Searching among crystals of space group R3m for a crystal with a target formation energy

This experiment searches 12 crystals of space group R3m for a formation energy of −2.41 eV/atom, allowing 0.09 eV/atom either way. Each candidate is calculated separately with PBE+U, using VASP 6.6.1.

For every candidate, the mean atomic mass is known in advance:

| candidate | mean atomic mass (u) |
|---|---|
| MgMn5O7F | 30.71 |
| Cr3PO7 | 27.18 |
| KMn11O17 | 31.57 |
| Fe3AsO7 | 32.22 |
| NdEuCo17 | 68.32 |
| Cr3AsO7 | 31.17 |
| Ba4MnOs2O12 | 61.93 |
| Gd3Y3Fe23 | 69.76 |
| LiFe2Ni3O8 | 30.19 |
| MnPb2Sb6O18 | 55.11 |
| LiMg2Mn3O8 | 24.88 |
| Cr3SbO7 | 35.43 |

In earlier results for crystals of space group R3m, those with a higher mean atomic mass mostly also had a higher formation energy. This trend is used to decide which candidate to try next. Fe3AsO7 is calculated first, and its formation energy is −1.68 eV/atom. The result lies above the target, which points to a lower mean atomic mass. The next candidate is LiMg2Mn3O8, with 24.88 u, and it gives −2.33 eV/atom. This value satisfies the tolerance, and the search among the crystals stops with this one.